We go through 8 crystals that contain germanium one at a time, computing the formation energy with PBEsol in GPAW 26.7.0, until one lands within 0.0400 eV/atom of 0.4657 eV/atom. Earlier calculations give the volume per atom for each candidate, listed in the table below.

| candidate | volume per atom (Å³) |
|---|---|
| Si3Ge5Pb3C (P3m1) | 23.95 |
| ZrTiSi2Ge2 (C2) | 15.85 |
| Ge2Pb3C (I-4m2) | 26.65 |
| NiGe (Pnma) | 13.12 |
| Ge2BiSbTeSe4 (Cm) | 26.56 |
| NbWSi2Ge2 (Cm) | 14.66 |
| ZrTi2Ge3O9 (P4/mmm) | 12.15 |
| Ge6SeS5 (P2/m) | 19.36 |

For crystals that contain germanium, earlier results link a larger volume per atom to a higher formation energy in most cases. That guides which candidate comes next. We begin the search at NbWSi2Ge2, which yields −0.3497 eV/atom. That is too low, so we move to a crystal with a larger volume per atom: Ge6SeS5, at 19.36 Å³. It gives −0.2876 eV/atom. Too low. We pick Si3Ge5Pb3C with a larger volume per atom of 23.95 Å³ and obtain 0.4386 eV/atom. This crystal is the one the search looks for, so it stops here.